This search goes through 10 crystals that contain gallium looking for an effective electron mass of 0.12 mₑ (tolerance 0.01 mₑ). Each candidate is calculated on its own, using PW91 in SIESTA 5.4.2. The crystal structures were relaxed beforehand with PBE. The table below gives the minimum direct gap of each candidate, taken from earlier calculations.

| candidate | minimum direct gap (eV) |
|---|---|
| AlGa5In2N8 (P3m1) | 0.606 |
| AlGaBP3 (C222_1) | 1.403 |
| AlGa2InO6 (R3) | 2.490 |
| AlGa3O6 (Cm) | 2.415 |
| AlGa4As5 (Cm) | 0.455 |
| LuGaO3 (I4/mcm) | 3.687 |
| AlGa2As3 (Cm) | 0.564 |
| Ga2O3 (C2/m) | 1.896 |
| Ga5As2P3 (R3m) | 0.947 |
| Al5Ga2BN8 (P3m1) | 3.026 |

Earlier results for crystals that contain gallium show that those with a larger minimum direct gap mostly have a larger effective electron mass, which helps pick the next candidate.

First candidate: AlGaBP3, with an effective electron mass of 0.34 mₑ. The last result is above the target, so the search moves to a smaller minimum direct gap. AlGa4As5, with 0.455 eV, gives 0.03 mₑ. A straight line through the last two results puts the target at a minimum direct gap of about 0.730 eV. Of those left, AlGa5In2N8 (0.606 eV) is closest, and it gives 0.12 mₑ. That settles it: this is the crystal we were looking for.